## Finding the biaxial strain in the (001) plane that gives Cs2RbAsBr6 (Fm-3m) the wanted effective hole mass

Goal: find the biaxial strain in the (001) plane at which the effective hole mass of Cs2RbAsBr6 (Fm-3m) reaches 1.01 mₑ, within 0.01 mₑ. Calculations with PBEsol in VASP 6.6.1 answer this. Calculations are available at 0, +0.5, +1 and +1.5 % and at no other settings.

At 0 % the result is 0.98 mₑ. Since the first run was at the end of the range and already came out too low, the search can move in one direction only. +0.5 % gives 1.01 mₑ. Close enough to 1.01 mₑ, and the search stops here.